Goal: a lattice parameter a of 5.139 Å, within 0.060 Å, among 13 crystals of space group P4mm. Candidates are calculated singly with rVV10 in the unnamed code.

The table below lists the mean atomic mass of every candidate, known beforehand.

| candidate | mean atomic mass (u) |
|---|---|
| GeSn3O4 | 61.6 |
| GeSnS2 | 63.9 |
| MgCd3Sn2Se6 | 89.4 |
| Ca2TiSnO6 | 34.3 |
| ZnSn3O4 | 60.7 |
| GePbSe2 | 109.4 |
| GeSnTe2 | 111.6 |
| ZnGeSe2 | 74.0 |
| PbZrO3 | 69.3 |
| GeSnO2 | 55.8 |
| GeSnSe2 | 87.3 |
| Cd3Sn5O8 | 66.2 |
| NiGeSe2 | 72.3 |

Guide for the search: in earlier results for crystals of space group P4mm, a higher mean atomic mass mostly came with a larger lattice parameter a.

The first candidate is GeSnO2, with a lattice parameter a of 3.773 Å.

The result is too low. With a higher mean atomic mass of 109.4 u, GePbSe2 is next and gives 5.172 Å.

That meets the tolerance. The search ends here after two runs.